Out of 9 films with (010) faces, which one has an electron affinity of 3.5 eV (within 0.1 eV)? To find out, we calculated the electron affinity for the candidates one after the other, using PBE in GPAW 26.7.0.

Earlier calculations give us the band gap of each candidate, listed in the following table.

| candidate | crystal structure | film | band gap (eV) |
|---|---|---|---|
| Cs2BrCl(010) | C2/m | 5.1 Å | 4.09 |
| Sr2ZnWO6(010) | P2_1/c | 11.4 Å | 2.18 |
| Sc3InN4(010) | P2_1/m | 4.9 Å | 0.46 |
| ZnBi(010) | Pbca | 8.1 Å | 0.27 |
| GeSn(010) | P2_1/m | 4.4 Å, H-capped | 1.42 |
| Al4As3P(010) | Cm | 8.0 Å | 1.21 |
| Na2S(010) | Pnma | 6.5 Å | 1.81 |
| LiPbIO(010) | C2/m | 10.1 Å | 2.64 |
| Si7Ge(010) | Cmm2 | 14.2 Å, H-capped | 0.49 |

Earlier results for films with (010) faces show that those with a larger band gap mostly have a smaller electron affinity. We used this to guide which candidate to try. We started with ZnBi(010), which gives 4.1 eV. Since this is too high, the next candidate should have a larger band gap. We chose Al4As3P(010) (1.21 eV) and got 4.2 eV. For Al4As3P(010), the result moved away from the target, against the rule of thumb, so the band gap is not all that counts. We carried on with the search. Since that is too high, we pick Sr2ZnWO6(010), whose band gap is larger at 2.18 eV. Its result is 3.6 eV. This crystal fits the target of 3.5 eV, and the search ends after three runs.